**Finding a crystal with the wanted formation energy among crystals that contain lanthanum**

Using PBE in GPAW, we go through 13 crystals that contain lanthanum one by one, looking for a formation energy of -1.13 eV/atom within 0.10 eV/atom. We already have the volume per atom for all candidates from earlier calculations. Here they are:

```
candidate	structure	volume per atom (Å³)
LaMgAlAu	F-43m	23.27
LaTiSi2	Pmc2_1	21.26
LaTaO4	P-4m2	12.80
Ba2LaNbO6	Fm-3m	16.73
LaIn3	Cu3Au type	27.36
CaLaTlMoO6	F-43m	14.46
LaPd3	Cu3Au type	19.01
La2CoSnO6	Fm-3m	13.06
CsLaIrO4	I4mm	15.25
LaAg	CsCl type	28.17
KLaTi2O6	P4/mmm	12.22
LaLuNb2O8	I-4	13.29
La2Ni5Cu5	Amm2	15.11
```

Past results for crystals that contain lanthanum point the way: a larger volume per atom has mostly come with a higher formation energy, and the choice follows from that.

To start, we calculate KLaTi2O6 and get -3.03 eV/atom.

That is too low, so a crystal with a larger volume per atom is next: LaTiSi2, whose volume per atom is 21.26 Å³. It gives -0.50 eV/atom.

Drawing a straight line through the last two points, the target should sit at a volume per atom near 19.01 Å³. The closest remaining candidate is LaPd3 at 19.01 Å³, which gives -0.78 eV/atom.

Following a straight line through the two latest results, we aim for a volume per atom of about 16.20 Å³. That points to Ba2LaNbO6 (16.73 Å³), which gives -2.98 eV/atom.

No candidate left to try has a volume per atom between 16.73 Å³ and 19.01 Å³, which is where the results so far and the search rule place the wanted crystal. The search therefore ends without finding it. For reference, the closest value was -0.78 eV/atom, for LaPd3.